Using WC in SIESTA, I searched for the biaxial strain in the (001) plane that brings the volume per atom of K2CuAuO4 (Amm2) to 19.13 Å³, within 0.05 Å³. The available settings are -2, -1, 0, +1 and +2 %. No runs are possible between or beyond these values.

I started at 0 %, which gave 18.66 Å³. The current value is too low. Stretching a crystal usually gives it more volume, so I chose +2 % as the next setting. It gave 19.16 Å³. Since this lies within the tolerance, no further runs were needed. The search took two runs in total.